## Sc3AlInN5 (Imm2): matching a target lattice parameter b by varying the share of Sc replaced by Y

We searched for the share of Sc replaced by Y that gave Sc3AlInN5 (Imm2) a lattice parameter b of 4.7087 Å, within 0.0100 Å. The calculations used SevenNet-l3i5 in SevenNet 0.13.0. We could run the calculations at 0, 33.3, 66.7 and 100 % and at no other settings.

At 0 %, the first run gave 4.5208 Å. The first run sat at the edge of the available settings, and its value came out too low. That left one side to search. 66.7 % came next and gave 4.7089 Å. This lay within the tolerance of the target, so we stopped.